Here is how I searched 11 crystals of space group Cm for a transverse speed of sound of 2.255 km/s, within 0.040 km/s. The runs used GFN1-xTB in tblite 0.8.0, one candidate at a time.

Earlier calculations give the mean nearest-neighbour distance for each candidate:

| candidate | mean nearest-neighbour distance (Å) |
|---|---|
| AlGa3SbAs2P | 2.4592 |
| Si2Ge2Sn | 2.4626 |
| Al5GaAs5P | 2.4061 |
| B4SbAsP2 | 2.0098 |
| Ga5InAs3P3 | 2.4493 |
| Al2Ga2InP5 | 2.4072 |
| Si5GeSn2 | 2.4580 |
| Si5Ge8Sn3 | 2.4726 |
| AlGa3In2P6 | 2.4857 |
| Si7GeSn4 | 2.4566 |
| Al3Ga2InP6 | 2.4122 |

Among crystals of space group Cm, a larger mean nearest-neighbour distance mostly goes with a lower transverse speed of sound. That guides the choice here.

The first run was for Al3Ga2InP6. It gave a transverse speed of sound of 3.330 km/s. The result was above the target. So I went to a larger mean nearest-neighbour distance and chose Si5Ge8Sn3 (2.4726 Å). That gave 2.671 km/s. The value was too high, so the next candidate needed a larger mean nearest-neighbour distance. AlGa3In2P6 has 2.4857 Å. Its result was 2.283 km/s. This one fits, so I stopped here.